For a set of 10 films that contain zinc, a candidate with a maximum atomic spin moment of 2.45 μB, within 0.10 μB, was sought. The calculations were performed with GPAW and PBEsol, one candidate at a time. For each candidate, the density of states near the Fermi level obtained in earlier calculations is summarized in the table below.

```
candidate        crystal structure                     film  DOS within 0.2 eV of the Fermi level (states/eV per atom)
NbZn2Fe(110)                P4/mmm                    7.7 Å                                                      0.658
Mg2ZnFeO4(110)                   –   8 Å, Fe at the surface                                                      0.420
Zn2FeO3(110)                     –   9 Å, Fe at the surface                                                      0.385
Zr3TiZnPt(100)                   –  11 Å, Ti at the surface                                                      1.288
MgMn2ZnGe2(100)                  –   8 Å, Zn at the surface                                                      0.549
Ti2ZnAg(110)                P4/mmm                    6.0 Å                                                      1.328
MnZnO2(11-20)                P-6m2                    7.1 Å                                                      0.148
Mn3Zn2Te5(110)                   –  10 Å, Zn at the surface                                                      0.489
Zn2NiO3(110)                     –   9 Å, Ni at the surface                                                      0.306
ZnCrTe2(11-20)                R-3m                    7.9 Å                                                      0.431
```

Candidates were selected with the help of earlier results for films that contain zinc, which show that a higher density of states near the Fermi level mostly coincides with a smaller maximum atomic spin moment.

Initially, Ti2ZnAg(110) was calculated, and its maximum atomic spin moment was found to be 0.09 μB. The result lay below the target. Accordingly, a candidate with a lower density of states near the Fermi level was selected, namely NbZn2Fe(110) (0.658 states/eV per atom), which gave 2.47 μB. Agreement within the tolerance was thereby obtained, and the search among the crystals was ended after two runs.